Among 12 crystals of 5 elements, one with an effective hole mass of 1.84 mₑ, within 0.07 mₑ, is sought. Calculations with PBEsol in VASP are run one candidate at a time.

Earlier calculations report the band gap for all candidates. The values are collected in the following table.

| candidate | band gap (eV) |
|---|---|
| BaAlGaO3F2 (P-62c) | 4.05 |
| Al7InSb4As2P2 (Cm) | 0.65 |
| MgZn2HgSe2S2 (Ima2) | 0.94 |
| ZnAl2Ga2CdO8 (Imm2) | 2.51 |
| ZrSi4GeSn2O16 (Fmmm) | 2.40 |
| Mg4Hf2SiGeN8 (P1) | 2.70 |
| CaH2CS3Cl (C2/m) | 0.39 |
| AlGa4InAs2P4 (Cm) | 1.19 |
| Y2Sc3Al2InN8 (Pm) | 0.65 |
| Mg2ZnCdSeS3 (Cm) | 1.98 |
| Al3Ga3Sb2As3P (Cm) | 0.80 |
| BaSrTaAlO6 (F-43m) | 3.59 |

Among crystals of 5 elements, a larger band gap mostly goes with a larger effective hole mass. This follows from earlier results and guides the search.

The first candidate is ZnAl2Ga2CdO8. Its effective hole mass comes out at 1.00 mₑ.

Too low. A crystal with a larger band gap is next. BaAlGaO3F2 has 4.05 eV and gives 1.88 mₑ.

This matches the target of 1.84 mₑ. The search stops with this crystal.